**Screening bismuth vacancies for a set value of defect formation energy**

Which of 8 bismuth vacancies has a defect formation energy of 1.711 eV, within 0.050 eV? The defect formation energy is calculated with PBE+D3(BJ) in Quantum ESPRESSO, one candidate at a time. Earlier calculations provide the following maximum shift of a host atom for the candidates.

| candidate | crystal structure | defect | max. shift of a host atom (Å) |
|---|---|---|---|
| BiF5 | I4/m | Bi vacancy, cell of 23 atoms | 2.225 |
| Bi4Se3 | R-3m | Bi vacancy (next to 6 Se), cell of 27 atoms | 0.305 |
| BiTe | P-3m1 | Bi vacancy (site 1 of 3), cell of 35 atoms | 0.212 |
| Bi5SbTe5Se | P3m1 | Bi vacancy (site 1 of 5), cell of 35 atoms | 0.209 |
| Bi2SbTe3 | P3m1 | Bi vacancy (site 3 of 4), cell of 35 atoms | 0.423 |
| BiSeBr | Pnma | Bi vacancy, cell of 23 atoms | 1.898 |
| BiSbTe3 | R-3m | Bi vacancy, cell of 29 atoms | 0.452 |
| BiSe | P-3m1 | Bi vacancy (site 3 of 3), cell of 35 atoms | 0.214 |

Earlier results for bismuth vacancies show that those with a larger maximum shift of a host atom mostly have a higher defect formation energy. This guides the choice.

Starting with the Bi vacancy in Bi4Se3, the result is 1.073 eV. Since the value is too low, the search moves to a larger maximum shift of a host atom. The Bi vacancy in BiSbTe3, with 0.452 Å, gives 2.309 eV. A straight line through the two most recent points reaches the target at a maximum shift of a host atom of roughly 0.381 Å. The nearest candidate left is the Bi vacancy in Bi2SbTe3, at 0.423 Å, and its result is 1.689 eV. The result matches the target of 1.711 eV within the tolerance. This crystal is the one looked for.